Question: for which thickness of a film with (110) faces is the work function of WGe2 (I4/mmm) equal to 4.275 eV, within 0.010 eV? I settle it with calculations at the RPBE level in SIESTA. I took the crystal structures from earlier relaxations with PBEsol. Runs are only possible at 4.7, 7, 9.4 and 11.7 Å.

I start at 9.4 Å, which gives 4.070 eV. The value is below the target. To learn which direction raises it, I run a second point at 7 Å and get 4.074 eV. The last step went the right way but not far enough, so I go on to 4.7 Å. It gives 4.270 eV. That is close enough to the target of 4.275 eV, and I stop.